This brief looks among 10 crystals that contain zirconium for one with a mean nearest-neighbour distance of 2.83 Å, with a tolerance of 0.04 Å. Runs use SevenNet-0 in SevenNet, one candidate at a time.

The mean atomic mass is already known for each candidate, as listed below.

| candidate | structure | mean atomic mass (u) |
|---|---|---|
| CaZrTiPbO6 | F-43m | 48.24 |
| ZrGe | Pnma | 81.93 |
| Zr2CO | R-3m | 52.61 |
| Zr10SiSb6As | P-31m | 96.99 |
| CaZrSb2 | R-3m | 93.71 |
| ZrHf3Pb4O12 | I4mm | 82.37 |
| SrZrTi2O6 | P4/mmm | 37.06 |
| ZrHfO4 | I-4m2 | 55.62 |
| Zr2TiGeO8 | I-4 | 35.91 |
| CaZrAl2O6 | Imm2 | 28.13 |

Within crystals that contain zirconium, earlier results link a higher mean atomic mass to a larger mean nearest-neighbour distance in most cases. I let this steer the search.

My first run is for Zr2CO. The mean nearest-neighbour distance is 2.31 Å. Too low. I pick ZrHf3Pb4O12, with a higher mean atomic mass of 82.37 u, and get 2.15 Å. Contrary to the rule of thumb, the result for ZrHf3Pb4O12 drifted away from the target. The mean atomic mass is not the only factor. Since the value falls short, I move to a higher mean atomic mass and choose Zr10SiSb6As (96.99 u). The result is 2.84 Å. This is the crystal I was looking for, so the search ends here.